# Crystals of space group P4/mmm: looking for a chosen density

Among 10 crystals of space group P4/mmm I want to find one with a density of 13.83 g/cm³, within 0.40 g/cm³. The density is computed with PBEsol in GPAW 26.7.0 for one candidate after another.

For every candidate the mean atomic mass is known in advance, as the following table shows.

| candidate | mean atomic mass (u) |
|---|---|
| CsK3 | 63 |
| Tl2SnPbF6 | 85 |
| SrZrSeO2 | 58 |
| NbW | 138 |
| NaBi | 116 |
| Na3Ag2 | 57 |
| BaRu2PbO6 | 64 |
| TiCdCo6C2 | 54 |
| Ba2TaAsO6 | 63 |
| TaRhRu2 | 122 |

I rely on a pattern seen earlier for crystals of space group P4/mmm: those with a higher mean atomic mass mostly show a higher density.

1. Starting with Tl2SnPbF6, I get 6.84 g/cm³.
2. Too low, then. I move to NbW, whose mean atomic mass is higher at 138 u, and get 13.66 g/cm³.

That is within the tolerance, so this is the crystal I was looking for.